This search goes through 12 crystals of three elements to find one with a maximum zone-centre phonon frequency without LO shift of 414.9 cm⁻¹ within 20.0 cm⁻¹. The calculations use MACE-MPA-0 in MACE 0.3.16, one crystal at a time. Known values of the mean atomic mass for the candidates are collected in this table.

```
candidate         mean atomic mass (u)
Co6NiPd (Pmm2)                    64.8
Al4As3P (R3m)                     45.5
La2GaCu (P4/mmm)                 102.8
B3PN2 (Imm2)                      15.2
CoNiCu (I4mm)                     60.4
AlInO3 (C2/m)                     38.0
Hf5CO4 (R-3m)                     96.8
In2Ni3Sb2 (Cm)                    92.7
NiRuGe4 (R-3m)                    75.0
In5As4P (Imm2)                    90.5
TiWO5 (Pmn2_1)                    44.5
Fe3Ru3S8 (R-3m)                   51.9
```

The choice of candidates is guided by earlier results for crystals of three elements, in which a higher mean atomic mass mostly came with a lower maximum zone-centre phonon frequency without LO shift. The search begins with In5As4P. Its calculated maximum zone-centre phonon frequency without LO shift is 302.9 cm⁻¹. Since the value is too low, the next candidate is NiRuGe4, with a lower mean atomic mass of 75.0 u. Its result is 188.2 cm⁻¹. Against expectation, the result for NiRuGe4 is further off. The mean atomic mass is only a rough guide, and the search proceeds. Since the value is too low, the next candidate is Fe3Ru3S8, with a lower mean atomic mass of 51.9 u. Its result is 328.4 cm⁻¹. A straight line through the last two results places the target at a mean atomic mass of about 37.6 u. The closest remaining candidate is AlInO3 (38.0 u), which gives 741.1 cm⁻¹. From a linear estimate through the last two results, the target lies near a mean atomic mass of 49.0 u. The closest remaining candidate is Al4As3P, at 45.5 u, which gives 410.0 cm⁻¹. After five runs, Al4As3P gives 410.0 cm⁻¹ and satisfies the target of 414.9 cm⁻¹.